Screening films that contain oxygen for a target electron affinity

Which of 15 films that contain oxygen has an electron affinity of 4.560 eV, within 0.100 eV? The electron affinity is calculated with TPSS in VASP for one candidate at a time. The calculations use structures relaxed earlier with PBE.

Band gap from earlier calculations, by candidate:

| candidate | crystal structure | film | band gap (eV) |
|---|---|---|---|
| ZrTiO4(001) | – | 8 Å, O at the surface | 2.6 |
| TiSiO4(100) | Cmmm | 12.6 Å | 1.4 |
| ZrO2(001) | I4_1/amd | 16.2 Å | 3.2 |
| SiO2(110) | C222_1 | 13.2 Å | 1.8 |
| Zr2HfO6(010) | – | 8 Å, Hf at the surface | 2.2 |
| LiTaO3(11-20) | R3c | 10.4 Å | 3.6 |
| TaSi2BiO8(100) | I-4m2 | 10.3 Å | 2.4 |
| Al2O3(100) | C2/m | 17.4 Å | 4.3 |
| V2Cd2O7(110) | C2/m | 5.5 Å | 2.6 |
| MgO(10-10) | wurtzite | 11.5 Å | 2.9 |
| ZnO(110) | zinc blende | 9.8 Å | 1.2 |
| In2Ge2O7(110) | C2/m | 16.0 Å | 1.6 |
| Zr3Ti3Se4O8(001) | – | 8 Å, Se at the surface | 1.1 |
| AlInCdO4(11-20) | R3m | 8.4 Å | 1.3 |
| HfSiO4(10-10) | P6_3mc | 5.1 Å | 4.7 |

For films that contain oxygen, earlier results indicate that electron affinities mostly fall as band gaps rise. Candidates are chosen accordingly.

Candidate 1, Zr2HfO6(010): electron affinity 1.639 eV. The value is too low. Zr3Ti3Se4O8(001), with a smaller band gap of 1.1 eV, comes next and gives 5.180 eV. From a straight line through the last two points, the target corresponds to a band gap of about 1.3 eV. AlInCdO4(11-20), at 1.3 eV, comes nearest among those left and yields 4.522 eV. This crystal is the one sought. Search complete.